The aim is to identify, from 8 films that contain gallium, a crystal whose band gap equals 0.40 eV with a tolerance of 0.10 eV. Candidates are calculated one after another with PBE in VASP. For each candidate, the mean nearest-neighbour distance is already available from earlier calculations and is reported below.

| candidate | crystal structure | film | mean nearest-neighbour distance (Å) |
|---|---|---|---|
| Al4GaAs2P3(100) | Imm2 | 4.0 Å | 2.3326 |
| Al5GaN6(10-10) | P31m | 14.1 Å | 1.8740 |
| Ga3InAs4(010) | Cm | 4.1 Å | 2.4560 |
| Al2GaBiO6(0001) | – | 9 Å, Bi at the surface | 1.9153 |
| HfGa(11-20) | WC type | 9.4 Å | 2.8397 |
| Ga5SbAs4(11-20) | R3m | 4.1 Å | 2.4562 |
| GaIn4Sb5(010) | Cm | 7.0 Å | 2.8002 |
| Ga2Ge2O7(001) | C2/c | 9.3 Å | 1.7784 |

Earlier results for films that contain gallium indicate that those with a larger mean nearest-neighbour distance mostly have a smaller band gap, and this trend guides the choice of candidates.

The search starts with Al4GaAs2P3(100), yielding 2.10 eV.

Since the result lies above the target, the next candidate should have a larger mean nearest-neighbour distance. The choice is HfGa(11-20) (2.8397 Å), giving 0.00 eV.

A linear estimate based on the two latest results gives a mean nearest-neighbour distance of about 2.7431 Å. The closest remaining crystal, GaIn4Sb5(010) (2.8002 Å), yields 0.29 eV.

As this falls short of the target, a crystal with a smaller mean nearest-neighbour distance is chosen next: Ga5SbAs4(11-20), with 2.4562 Å, which gives 1.35 eV.

The search concludes without identifying a suitable crystal. The data gathered so far, together with the search criterion, place the required mean nearest-neighbour distance in the range 2.4562 Å to 2.8002 Å, yet no candidate still awaiting calculation lies in this range. The nearest value, 0.29 eV, belongs to GaIn4Sb5(010).